**Screening of crystals that contain indium for a target elastic constant C11**

It was to be determined which of 17 crystals that contain indium has an elastic constant C11 of 456.7 GPa within 20.0 GPa. Candidates were calculated one after the other using UPET at the PET-OMAD-S+D3(BJ) level.

The volume per atom of each candidate is known from earlier calculations and is listed below.

```
candidate           volume per atom (Å³)
InPS4 (I-4)                        22.11
YSc2In2N5 (R3m)                    12.02
In2AsP (P3m1)                      25.99
InSb (zinc blende)                 33.34
Sc2Al3InN6 (P-3m1)                  9.72
Sc2AlInN4 (P3m1)                   13.20
AlIn2Sb3 (P3m1)                    31.54
YAl2InN4 (R3m)                     10.59
YGaIn4N6 (P-3m1)                   12.07
In4GeP2Te (I-42m)                  27.66
In7Sb2As5 (R3m)                    29.01
Ga5In2P7 (R3m)                     20.98
Y2Al5InN8 (R-3m)                   10.05
In2SbP (P3m1)                      28.77
In4SbAs2P (P-42m)                  28.08
NaInCd2Se4 (I-42m)                 28.10
Y2Al3In3N8 (R-3m)                  11.12
```

For crystals that contain indium, it was found earlier that the elastic constant C11 is mostly lower where the volume per atom is larger. This trend is used in selecting candidates.

1. In4GeP2Te was calculated first, yielding an elastic constant C11 of 72.7 GPa.
2. Since the last result was too low, a candidate with a smaller volume per atom was taken. For Sc2Al3InN6 (9.72 Å³), 453.2 GPa was obtained.

The target of 456.7 GPa is thus met within the tolerance, and the search is concluded after two runs.